Which of 10 films with (010) faces has an electron affinity of 3.790 eV, within 0.100 eV? To answer this, we calculated the electron affinity of the candidates one at a time, with PBEsol in VASP 6.6.1.

Earlier calculations have already given the band gap for every candidate, and these values are collected in the following table.

| candidate | crystal structure | film | band gap (eV) |
|---|---|---|---|
| AlGaInP3(010) | Imm2 | 5.9 Å | 0.33 |
| Ga3InAs4(010) | Cm | 10.2 Å | 1.04 |
| ZrGeO4(010) | Cmmm | 13.4 Å | 1.23 |
| Ti2N2O(010) | Cmc2_1 | 12.0 Å | 2.00 |
| Zn2CdHg3Te6(010) | Cm | 13.4 Å | 0.95 |
| GaAuO3(010) | Cc | 6.3 Å | 1.52 |
| BaAg2SnS4(010) | I222 | 7.1 Å | 1.62 |
| KLaC2O6(010) | Cm | 10.4 Å | 4.12 |
| PbCO3(010) | Pnma | 7.7 Å | 3.57 |
| ZrTiS4(010) | P2_1/m | 7.3 Å | 0.93 |

For films with (010) faces, previous results indicate that the electron affinity tends to be smaller where the band gap is larger, and the choice of the next candidate followed this trend. We began with KLaC2O6(010) and obtained an electron affinity of 2.107 eV. This is too low, so we turned next to a crystal with a smaller band gap, namely BaAg2SnS4(010), whose band gap is 1.62 eV. It gave 4.023 eV. Following a straight line through the previous two results, we looked for a band gap near 1.92 eV. The best match left was Ti2N2O(010), with 2.00 eV, and it gave 2.637 eV. After three runs, the search closes without finding the crystal it was looking for. The rule behind the search, applied to the results so far, calls for a band gap between 1.62 eV and 2.00 eV, but no candidate that remains untried lies within those bounds. Of the crystals computed, BaAg2SnS4(010) came closest, with 4.023 eV.